The task is to find, among 11 crystals that contain tellurium, one with a transverse speed of sound of 1.325 km/s ± 0.040 km/s. Candidates are calculated one after another with PBEsol in VASP 6.6.1.

As a guide, the mean atomic mass of each candidate, already known, is listed in the following table.

| candidate | structure | mean atomic mass (u) |
|---|---|---|
| Zn3Te2Se | Imm2 | 88.4 |
| TiOsTe | half-Heusler | 121.9 |
| HgTe | zinc blende | 164.1 |
| Cd3PbTe4 | Pm-3m | 131.9 |
| EuTe | rock salt | 139.8 |
| Sn4TeSe3 | Pm-3m | 104.9 |
| ScAuTeS | Pmm2 | 100.4 |
| MgCd3Te2Se2 | P3m1 | 96.8 |
| Hg4TeSe2S | P-42m | 140.0 |
| Sn4TeSe2S | Pmmm | 99.1 |
| Be4CdTe5 | I-4m2 | 78.6 |

For crystals that contain tellurium, earlier results suggest that the mean atomic mass and the transverse speed of sound mostly move in opposite directions. Candidates with a higher mean atomic mass are therefore expected to have a lower transverse speed of sound.

The first run is for Sn4TeSe3 and gives 2.135 km/s.

The value is too high. We move to a higher mean atomic mass and take HgTe (164.1 u), which gives 1.329 km/s.

The result matches the target of 1.325 km/s within the tolerance, and this crystal is the one sought. The search ends after two runs.